We are looking for a crystal with a maximum zone-centre phonon frequency without LO shift of 388 cm⁻¹, give or take 20 cm⁻¹, among 10 crystals of space group Cm. Each candidate is calculated in turn with GFN1-xTB, using tblite.

Earlier calculations give the following values of bulk modulus for the candidates.

```
candidate,bulk modulus (GPa)
In5As4P,55.25
Al5GaAs5P,65.69
In7As3P4,60.93
HfTaSi8C10,180.85
AlB5As2P4,133.81
In7AsP6,65.57
Al5GaAs3P3,67.30
B3AsN2,162.41
In5AsP4,64.35
Al3AsP2,69.43
```

Earlier results for crystals of space group Cm show that those with a higher bulk modulus mostly have a higher maximum zone-centre phonon frequency without LO shift, which guides the choice here.

A first run on In5As4P returns a maximum zone-centre phonon frequency without LO shift of 330 cm⁻¹. The value falls short, so we pick Al5GaAs5P, with a higher bulk modulus of 65.69 GPa. Result: 400 cm⁻¹. That is the one. Two runs in all.